### Search among crystals that contain aluminium for a crystal with a given minimum direct gap

Among 15 crystals that contain aluminium, we look for one with a minimum direct gap of 5.65 eV within 0.20 eV, calculating candidates one at a time with HSEsol in the unnamed code. Before the calculations, each structure was relaxed with PBEsol. The mean atomic mass of each candidate is already known:

| candidate | structure | mean atomic mass (u) |
|---|---|---|
| Sc3AlN4 | P-6m2 | 27 |
| Sc3AlN4 | C2/m | 27 |
| LuAlBi2O6 | P4/mmm | 72 |
| InAlN2 | R-3m | 42 |
| Al3In2Sb5 | R3m | 92 |
| Al2GaN3 | P3m1 | 28 |
| ScAlO3 | R-3c | 24 |
| La2ScAlO6 | P4/mmm | 45 |
| ZnAlGaSe4 | I-4 | 68 |
| La2YAlO6 | P4/mmm | 49 |
| AlInSbAs | P3m1 | 85 |
| AlGa2In3P6 | C2 | 58 |
| GaAlN2 | R3m | 31 |
| Al2GaInN4 | I-4 | 37 |
| AlIn4Sb2P3 | Cm | 82 |

The choice uses the trend found earlier for crystals that contain aluminium: a higher mean atomic mass mostly comes with a smaller minimum direct gap. First, Al2GaInN4 is calculated, giving 3.27 eV. Being too low, the result calls for a lower mean atomic mass. ScAlO3, with 24 u, gives 5.73 eV. This result is within tolerance of the target, so this is the crystal sought.